At what biaxial strain in the (110) plane does the minimum direct gap of KNaNbSbO6 (F-43m) reach 3.136 eV, within 0.040 eV? We answer this with mBJ calculations in VASP 6.6.1. The structures used here come from an earlier relaxation with PBE. The calculations can be done at -1.5, 0, +1.5 and +3 %. No other settings are available.

The first try is at +1.5 %, and it gives 2.849 eV. That is too low. One run does not tell us which way to go, so we try a second setting, 0 %. It gives 3.109 eV. This is close enough to the target of 3.136 eV, and we stop after two runs.